Here we're looking for the biaxial strain in the (111) plane that gives RbCl (CsCl type) a minimum direct gap of 7.577 eV, within 0.007 eV. The calculations are done with G0W0@PBE in ABINIT 10.8.3. The geometries come from an earlier relaxation with PBE. Keep in mind that the choices are 0, +1, +2 and +3 %. We can't do a run at any other setting.

The first run, at 0 %, gives 7.618 eV. Here the first run already used the outermost setting and landed too high. With only one side left to try, we take +2 %, and the result is 7.530 eV. A straight line through the last two runs hits the target at about +0.9 %. The nearest setting we can use is +1 %, which gives 7.577 eV. This is close enough to 7.577 eV, within the tolerance, so the search is done after three runs.